Locating a crystal with a chosen band gap among crystals of space group P-4m2 that contain phosphorus

Among 9 crystals of space group P-4m2 that contain phosphorus, we seek one whose band gap equals 0.60 eV within 0.02 eV. The band gap is computed with G0W0@PBEsol in VASP, for a single candidate per run. We took the crystal structures from an earlier relaxation with PBEsol.

The table below lists the mean atomic mass of each candidate, which is already known.

```
candidate,mean atomic mass (u)
AlGa2InP4,51
AlGa3As2P2,56
Ga3InP4,56
AlGa3P4,45
AlInSbP,74
Ga2AsP,61
Ga4AsP3,56
Al3InP4,40
AlIn5P6,66
```

To guide the choice, we rely on a trend seen in earlier results for crystals of space group P-4m2 that contain phosphorus: where the mean atomic mass is higher, the band gap is mostly smaller.

Run 1: Ga2AsP, which gives 1.54 eV.

Since we are above the target, we move to a higher mean atomic mass. AlInSbP, at 74 u, gives 0.59 eV.

This value matches the target of 0.60 eV, so the crystal is the one sought, and we stop here.